Search among crystals of space group P2 for a specified formation energy

The aim is to find which of 10 crystals of space group P2 has a formation energy of -1.806 eV/atom, to within 0.100 eV/atom. The formation energy is calculated for one candidate at a time with PBEsol in VASP 6.6.1.

The candidates and their volume per atom, as obtained in earlier calculations, are tabulated below.

\begin{tabular}{lr}
\hline
candidate & volume per atom (Å³) \\
\hline
Zn2AsBr & 22.5 \\
GeSn3Pb4 & 36.3 \\
AuPdSn6Bi2 & 25.2 \\
MgCdW2O8 & 11.8 \\
NdYTa2O8 & 12.5 \\
ScTa2AlO8 & 10.8 \\
LuScTa2O8 & 11.9 \\
ZrWSi4 & 14.6 \\
Hf2N2O & 12.2 \\
Hf2TiGeO8 & 12.4 \\
\hline
\end{tabular}

The choice is guided by earlier results for crystals of space group P2, in which a larger volume per atom usually accompanies a higher formation energy.

The search starts with NdYTa2O8, which gives -3.318 eV/atom.

The result lies below the target. The next choice, AuPdSn6Bi2, has a larger volume per atom of 25.2 Å³ and gives -0.171 eV/atom.

Since the result is above the target, ZrWSi4 is chosen next for its smaller volume per atom of 14.6 Å³. Its result is -0.514 eV/atom.

No crystal meeting the requirement was identified. The results gathered so far, together with the selection rule, indicate a volume per atom in the range 12.5 Å³ to 14.6 Å³. There is no untried candidate in that range. Of the crystals examined, ZrWSi4 came nearest, at -0.514 eV/atom.